Here, 10 crystals that contain zirconium are candidates, and the task is to find one whose density is 5.9 g/cm³, within 0.2 g/cm³. Density is calculated for each in turn with LAK in VASP 6.6.1.

Below, the known mean atomic mass is given for each candidate.

```
candidate         mean atomic mass (u)
ZrHf3C4 (Cmmm)                    84.3
ZrTiSi2 (Cmmm)                    48.8
Zr2SiGe (Pmmm)                    70.8
ZrTa2SiC4 (P3m1)                  66.2
KScZr2O6 (Pmm2)                   36.2
Zr4HfN5 (I4/m)                    61.3
ZrO2 (fluorite)                   41.1
LiZr2InNi (Cmmm)                  72.6
ZrHgN2 (R-3m)                     80.0
ZrAl2PbO6 (R32)                   44.8
```

For crystals that contain zirconium, earlier results indicate that the density is mostly higher where the mean atomic mass is higher, which informs the choice of candidate. First, ZrHf3C4 is calculated, giving 10.9 g/cm³. Since the result is too high, ZrAl2PbO6 is chosen for its lower mean atomic mass (44.8 u). It gives 7.0 g/cm³. Too high. Next comes KScZr2O6, whose mean atomic mass is lower at 36.2 u, and it gives 4.1 g/cm³. Using a straight line through the last two results, the target mean atomic mass is about 41.5 u. Among the remaining candidates ZrO2 is closest, at 41.1 u, and yields 6.0 g/cm³. At 6.0 g/cm³, ZrO2 meets the target. In total, four runs were made.